# Finding the pressure at which LiCuCl2 (R-3m) reaches the wanted change in volume per atom

My goal was a change in volume per atom of -9.5 % for LiCuCl2 (R-3m), within 0.5 %, by adjusting the pressure. I did the calculations in the unnamed plane-wave code at the r2SCAN level. The settings available to me are 3, 6, 9 and 12 GPa, and nothing in between.

The first calculation was at 9 GPa. It came out at -12.9 %. The result fell short of the target. I needed a second point to find the direction, so I tried 3 GPa. That gave -5.4 %. The last two runs, joined by a straight line, point to about 6.3 GPa. I went with 6 GPa, the closest I could do, which gave -9.6 %. Close enough to the target, so I stopped here.